We want to find the pressure at which GeSnC14 (P-4m2) has a density of 5.10 g/cm³, to within 0.01 g/cm³, using PET-OMAD-S calculations in UPET 0.3.1. Calculations are available only at the following settings: 0, 4, 8 and 16 GPa.

The search opens with a run at 0 GPa, which gives 4.97 g/cm³. With the result too low, we can rely on a simple physical fact: pressure raises the density. The setting that this suggests next is 4 GPa, and it gives 5.04 g/cm³.

Following a straight line through the previous two results leads to about 7.4 GPa, so the next run is at 8 GPa. It gives 5.10 g/cm³. The result lies within the tolerance of the target value, so no further runs are needed.

To summarise the procedure, the runs are set out below in the order in which they were carried out.

| pressure (GPa) | density (g/cm³) |
|---|---|
| 0 | 4.97 |
| 4 | 5.04 |
| 8 | 5.10 |